### Determination of the thickness of a film with (100) faces yielding a specified band gap for SiGeN2O (P2_1)

Calculations with HSE06@PBE in GPAW 26.7.0 were used to find the thickness of a film with (100) faces at which SiGeN2O (P2_1) attains a band gap of 4.298 eV, within 0.020 eV. The structures used had been relaxed beforehand with PBE. No settings other than 4.8, 9.7, 14.5 and 19.3 Å can be used in the calculations.

The calculation at 9.7 Å, the first of the series, gave 4.138 eV.

As the value was too low and the direction of change was not yet known, a second run was made at 19.3 Å. It gave 4.304 eV. As this falls within the tolerance, no further settings were examined.